The aim is to identify, among 9 crystals of four elements, a crystal with a density of 8.2 g/cm³ within 0.2 g/cm³, calculating the density of one candidate after another with PBE in CP2K. Already known for all of them, the mean atomic mass is shown in the following table.

```
candidate   structure  mean atomic mass (u)
Na5Li3HfO6         R3                  27.4
Sr2CaReS6        I4/m                  59.4
Al2In3Sb4N        R3m                  89.9
Zr2AlTlO6        Amm2                  51.0
Sr2ZrPbO6        I4/m                  57.0
TiWGeC            R3m                  79.1
TiTaPb2O6      P4/mmm                  73.9
Sr4NbAsO8        C2/m                  46.2
CoNi2PdGe4         Pm                  71.7
```

For crystals of four elements, earlier calculations indicate that where the mean atomic mass is higher, the density is mostly higher as well. This trend steers the search.

First to be calculated is TiWGeC, which comes out at 9.6 g/cm³. The value is too high, which points to a lower mean atomic mass. The next choice, CoNi2PdGe4 at 71.7 u, yields 8.2 g/cm³. With this the result falls inside the tolerance, which identifies the crystal that was looked for.